### Finding the biaxial strain in the (100) plane at which Sr2ZrNbO6 (I4/m) has a desired volume per atom

Using the chgnet package with CHGNet 0.3.0, we searched for the biaxial strain in the (100) plane that brought the volume per atom of Sr2ZrNbO6 (I4/m) to 14.3 Å³, within a tolerance of 0.1 Å³. Only the settings -2.4, -1.2, 0, +1.2 and +2.4 % were available for the calculations.

The first run, at -1.2 %, gave 13.8 Å³. The next step followed from the fact that stretching a crystal usually gives it more volume. Given that the value so far was too low, 0 % was evaluated and produced 14.0 Å³.

Continuing in the same direction beyond the last setting, a run at +1.2 % gave 14.1 Å³. A straight line through the last two runs reached the target at about +3.6 %. The nearest available setting, +2.4 %, gave 14.3 Å³. The target of 14.3 Å³ was thus met within the tolerance, and no further runs were made.

The following table records every run described above, in chronological order.

| strain (%) | volume per atom (Å³) |
|---|---|
| -1.2 | 13.8 |
| 0 | 14.0 |
| 1.2 | 14.1 |
| 2.4 | 14.3 |